Target: a volume per atom of 19.2 Å³ ± 0.1 Å³ for GaAlP2 (R3m), by adjusting the biaxial strain in the (0001) plane. Calculations: LDA, CP2K. The calculations can be run at -3.6, -2.4, -1.2 and 0 % and at no other settings.

A first run at 0 % yields 19.9 Å³. Stretching a crystal usually gives it more volume. With the value so far too high, the search continues at −2.4 %, which yields 19.2 Å³. The run at −2.4 % gives 19.2 Å³, which meets the target of 19.2 Å³. In total this needed two runs.